### Target bulk modulus within a set of crystals that contain silicon

Which of 13 crystals that contain silicon has a bulk modulus of 188 GPa, within 6 GPa? We calculate the bulk modulus for one candidate at a time, with LDA in CP2K. Earlier calculations have already provided the volume per atom of every candidate:

| candidate | structure | volume per atom (Å³) |
|---|---|---|
| Si7Ge | Pm | 19.801 |
| Si5Ge2C | P-42m | 17.173 |
| Si2PbC3 | I-4m2 | 12.056 |
| SiC | rock salt | 7.985 |
| ZnAlGaSiAs4 | I-4 | 21.562 |
| ZrSiO4 | F-43m | 22.866 |
| Si5Sn3 | P-4m2 | 24.154 |
| Si7Sn3 | R3m | 23.245 |
| Si3Sn | C2/m | 22.370 |
| MnSi2 | I4/mmm | 11.226 |
| Si4GeSnC2 | I-4 | 15.332 |
| SiGe2Pb | P3m1 | 24.699 |
| Si3GeSn2 | Imm2 | 23.864 |

Among crystals that contain silicon, a larger volume per atom has mostly gone with a lower bulk modulus in earlier results, and the choice follows this.

1. The first candidate is Si7Ge, with a bulk modulus of 94 GPa.
2. Since the value is too low, we pick MnSi2, whose volume per atom is smaller at 11.226 Å³. The result is 209 GPa.
3. Linear estimate from the last two results: volume per atom about 12.792 Å³. Nearest remaining: Si2PbC3, with 12.056 Å³, giving 187 GPa.

This crystal fits the target within tolerance, so the search stops here.